This search runs through 13 crystals that contain sodium to find a density of 2.829 g/cm³, allowing 0.100 g/cm³. Calculations with PBEsol in GPAW are done for one crystal at a time.

The candidates and their known mean atomic masses are listed here.

```
candidate	structure	mean atomic mass (u)
Na3SbTe4	Pm-3m	88
NaNbO3	P4/mbm	33
NaSr2SiCl	P4mm	52
K2NaP	P6_3mc	33
NaAgPtH4	I-4m2	47
Na2PNO6	Pm	19
Na3AlGeSe	Ima2	41
K4NaCl5	I4/m	36
Na2CdSnTe4	I-42m	98
NaAgO	I4/mmm	49
NaBiTeSe	P3m1	110
NaAlTe2	P3m1	76
NaCu3Ag2Cl6	P31m	54
```

Earlier results for crystals that contain sodium show that those with a higher mean atomic mass mostly have a higher density. This guides the choice. K4NaCl5 is calculated first and gives a density of 2.081 g/cm³. To raise the value, a candidate with a higher mean atomic mass is taken: NaAgO, at 49 u. The result is 4.791 g/cm³. By a linear estimate from the last two results, the target corresponds to a mean atomic mass near 40 u. Na3AlGeSe, with 41 u, is the closest remaining candidate and gives 2.768 g/cm³. The target was 2.829 g/cm³. This crystal meets it within the tolerance, so the search stops here.